We search 10 crystals that contain aluminium for one with a maximum zone-centre phonon frequency without LO shift of 466.24 cm⁻¹, within 20.00 cm⁻¹. One candidate at a time is calculated with GAM in VASP 6.6.1.

The table below lists the mean nearest-neighbour distance for each candidate. These values come from earlier calculations.

```
candidate          mean nearest-neighbour distance (Å)
Al2NiAg (Heusler)                                 2.65
AlWO4 (C2/m)                                      1.92
Al2CoNi (Heusler)                                 2.49
AlCuRu2 (Heusler)                                 2.59
Al2NiRh (Heusler)                                 2.56
AlAgO2 (P6_3/mmc)                                 2.00
AlCuPd2 (I4/mmm)                                  2.65
AlCuS2 (P6_3/mmc)                                 2.23
NbAl3Ni2 (P4/mmm)                                 2.55
TaAl3Ni2 (P4/mmm)                                 2.55
```

To decide which candidate to try, we use what is known about crystals that contain aluminium. Earlier results show that those with a larger mean nearest-neighbour distance mostly have a lower maximum zone-centre phonon frequency without LO shift.

1. Starting with AlWO4, we obtain 836.56 cm⁻¹.
2. Too high. Following the rule of thumb, we pick Al2CoNi, with a larger mean nearest-neighbour distance of 2.49 Å. The result is 348.58 cm⁻¹.
3. Too low. Following the rule of thumb, we pick AlCuS2, with a smaller mean nearest-neighbour distance of 2.23 Å. The result is 462.98 cm⁻¹.

No further crystals need to be checked, because this result is within the tolerance. This crystal is the one that was looked for.